Target: a density of 3.7 g/cm³, within 0.1 g/cm³, among 9 crystals that contain phosphorus. Each candidate is calculated separately with PET-MAD-S 1.6+D3(BJ) in UPET.

Known mean atomic mass of the candidates:

```
candidate,structure,mean atomic mass (u)
AlPS4,P-42c,31.0
InP,R-3m,72.9
In7Sb4P3,R3m,98.8
In6SbAsP4,C2,84.1
Al4In3As2P5,Cm,54.1
NaPF4,R-3m,21.7
BP,zinc blende,20.9
Ga5Sb2P3,R3m,68.5
GaIn3P4,P-43m,67.3
```

Trend for crystals that contain phosphorus from earlier results: higher mean atomic mass, mostly higher density. The search follows this trend.

1. Starting with GaIn3P4 gives 4.7 g/cm³.
2. Since the result exceeds the target, the search turns to Al4In3As2P5, whose mean atomic mass is lower, at 54.1 u. Its result is 3.9 g/cm³.
3. Too high. Moving to a lower mean atomic mass, AlPS4 (31.0 u) is calculated next and gives 2.1 g/cm³.

Search ended without a match. From the results obtained and the search rule, the wanted crystal should have a mean atomic mass between 31.0 u and 54.1 u. No untried candidate falls in this interval. Closest result: Al4In3As2P5, with 3.9 g/cm³.